A target volume per atom among crystals that contain oxygen

One of 10 crystals that contain oxygen is to be found whose volume per atom is 14.8 Å³, to within 0.2 Å³. optB86b-vdW calculations in VASP 6.6.1 treat one candidate at a time.

For all candidates, the mean atomic mass is already available:

| candidate | mean atomic mass (u) |
|---|---|
| TiBiO3 (R-3c) | 61 |
| MgO (rock salt) | 20 |
| SiO2 (rutile) | 20 |
| MgZnO2 (P3m1) | 30 |
| ScBiO3 (R3c) | 60 |
| SrMg2O3 (Immm) | 31 |
| BaZrO3 (cubic perovskite) | 55 |
| PbZrO3 (P4mm) | 69 |
| Cd3HgO4 (Pm-3m) | 75 |
| Ba2TiSnO6 (Fm-3m) | 54 |

Guide: among crystals that contain oxygen, earlier results link a higher mean atomic mass with a larger volume per atom in most cases. For MgZnO2, the first candidate, the volume per atom is 12.0 Å³. Since the value is too low, the next candidate has a higher mean atomic mass: BaZrO3, with 55 u. Result: 14.8 Å³. This matches the target of 14.8 Å³, so this crystal is the one sought. The search ends after two runs.